**Tuning the band gap of YSc4InN6 (C2/m) by biaxial strain in the (001) plane**

At which biaxial strain in the (001) plane does the band gap of YSc4InN6 (C2/m) equal 0.71 eV, within 0.01 eV? PBEsol calculations in VASP are used to answer this. Runs are available at 0, +0.8, +1.6 and +2.4 % and at no intermediate or further settings.

At +1.6 %, the first calculation gives 0.65 eV. This is too low. Since one run does not show which direction to go, a second run is made at +2.4 %. It gives 0.61 eV. The last step went in the wrong direction, so the next run is at +0.8 %, on the other side. It gives 0.68 eV. A linear estimate from the last two results gives about +0.11 %. The closest setting that can be used is 0 %, and it gives 0.71 eV. The result is within the tolerance, which ends the search. In total, four runs were needed.